## Searching crystals of space group R-3m for a target band gap

Which of 14 crystals of space group R-3m has a band gap of 3.5 eV, within 0.2 eV? We calculate the band gap with HSE06@PBE in GPAW, one candidate at a time. The geometries are those relaxed beforehand with PBEsol. The mean atomic mass of each candidate, known beforehand, appears below.

```
candidate   mean atomic mass (u)
NaInCl4                     46.6
K4TaAlCl12                  43.9
Sr2Ga2HgO6                  55.6
BaCdF4                      54.3
NaYSe2                      67.5
Ba2PI                      108.1
KRuF6                       31.8
Na3LiNb4N8                  35.0
Mg2AlGa3O8                  29.5
TlBiS2                     119.4
RbTlO2                      80.5
Ca3As2O8                    30.6
SrPbF4                      61.8
Pb2TeSe                    155.2
```

In crystals of space group R-3m, a higher mean atomic mass usually comes with a smaller band gap, according to earlier results. The search relies on this.

The first candidate is Na3LiNb4N8, with a band gap of 2.1 eV. That is too low, so the next candidate has a lower mean atomic mass: Ca3As2O8, at 30.6 u. It gives 5.9 eV. The result exceeds the target. We move to a higher mean atomic mass and pick KRuF6 (31.8 u), which gives 3.5 eV. That is within the tolerance, so this crystal is the one sought. The search stops here.